# Adjusting thickness of a film with (110) faces to reach a given band gap in AlN (zinc blende)

The thickness of a film with (110) faces that brings the band gap of AlN (zinc blende) to 3.087 eV ± 0.050 eV is sought, using r2SCAN+D3(BJ) in GPAW 26.7.0. Before the calculations, each structure was relaxed with PBE. Permitted settings for the runs are 4.7, 7.8, 10.9 and 14 Å. Intermediate values are not available.

Run 1 is at 4.7 Å: 2.070 eV. The opening run at the end of the available range fell short of the target. With one side excluded, 10.9 Å is tried next. It gives 3.068 eV. The target is met within the tolerance, which ends the search.